Calculations with MACE-MPA-0 in MACE are used to find, among 13 crystals that contain aluminium, one with an elastic constant C33 of 96.48 GPa within 9.00 GPa. Each calculation treats a single candidate. The formation energy of each candidate is known from earlier calculations and is listed in the following table.

| candidate | structure | formation energy (eV/atom) |
|---|---|---|
| Ti4Al2CO | P-3m1 | -1.111 |
| Al2CO | I-42d | -1.323 |
| ScAlGaInS6 | R3 | -0.942 |
| ScAlIn2O6 | P-6m2 | -2.528 |
| ScAlO3 | R3c | -3.390 |
| ZrZn2Al | P4/mmm | -0.405 |
| AlGaIn2SbAs3 | R3m | -0.242 |
| NbAl2Ir | I-4m2 | -0.488 |
| MgTi6AlC2 | P4/mmm | -0.477 |
| Al2In4Sb3P3 | P3m1 | -0.176 |
| Al3NiRhRu | P4mm | -0.824 |
| HfAl2GeO6 | P4/mmm | -2.499 |
| Cr2AlSbSe6 | R3 | -0.509 |

The selection relies on a trend found earlier for crystals that contain aluminium: a higher formation energy mostly accompanies a lower elastic constant C33.

Al3NiRhRu is calculated first and gives 316.17 GPa.

Being above the target, the result points to a crystal with a higher formation energy. For Al2In4Sb3P3, with -0.176 eV/atom, the calculation gives 93.11 GPa.

This is the crystal that was looked for, and the search stops here.